For Cu3Au5Sn8 (C2/m), the biaxial strain in the (001) plane is varied until the strain normal to the plane lies within 0.200 % of 1.845 %. The strain normal to the plane at each setting is calculated with PBE in the unnamed plane-wave code. Runs are available only at -1.5, -0.75, +0.75 and +1.5 %.

We begin at -0.75 % and obtain 0.867 %.

The current value is too low, and a crystal that is stretched in a plane usually gets thinner across it. This points to -1.5 % as the next setting. It gives 1.824 %.

This meets the target of 1.845 % within the allowed deviation. No further runs are needed.